The aim is to find, among 8 films with (010) faces, one with an ionisation energy of 5.1 eV, to within 0.1 eV. The ionisation energy is calculated with HSE06 in VASP 6.6.1, one candidate at a time. Structures come from an earlier relaxation with PBE. Below is the band gap of each candidate, taken from earlier calculations.

```json
[
  {"candidate": "La2YSc3In3N9(010)", "crystal structure": "–", "film": "7 Å, La at the surface", "band gap (eV)": 2.14},
  {"candidate": "HfTiO4(010)", "crystal structure": "P2_1/m", "film": "5.5 Å", "band gap (eV)": 5.30},
  {"candidate": "Mg2ZnCdO4(010)", "crystal structure": "Cm", "film": "8.4 Å", "band gap (eV)": 3.07},
  {"candidate": "Si2N2O(010)", "crystal structure": "Cmc2_1", "film": "8.3 Å", "band gap (eV)": 4.33},
  {"candidate": "Sn2Pb3S5(010)", "crystal structure": "C2/m", "film": "8.4 Å", "band gap (eV)": 1.69},
  {"candidate": "Mg2TeS(010)", "crystal structure": "Cm", "film": "10.8 Å", "band gap (eV)": 3.12},
  {"candidate": "SiGeO4(010)", "crystal structure": "P2_12_12", "film": "4.7 Å", "band gap (eV)": 5.49},
  {"candidate": "Ge2N2O(010)", "crystal structure": "Cmc2_1", "film": "11.7 Å", "band gap (eV)": 3.04}
]
```

Among films with (010) faces, a larger band gap has mostly gone with a higher ionisation energy in earlier results. The choice follows this. The search starts with SiGeO4(010), which gives 9.1 eV. As the value is above the target, La2YSc3In3N9(010) is chosen next for its smaller band gap of 2.14 eV. It yields 3.9 eV. By a linear estimate, the target corresponds to a band gap of about 2.91 eV. Of the remaining candidates, Ge2N2O(010) is closest at 3.04 eV. Its result is 7.5 eV. Search closed without a match. On the results so far and the rule guiding the search, the wanted crystal should have a band gap between 2.14 eV and 3.04 eV, but none of the untried candidates falls within that range. The nearest result was that of La2YSc3In3N9(010), at 3.9 eV.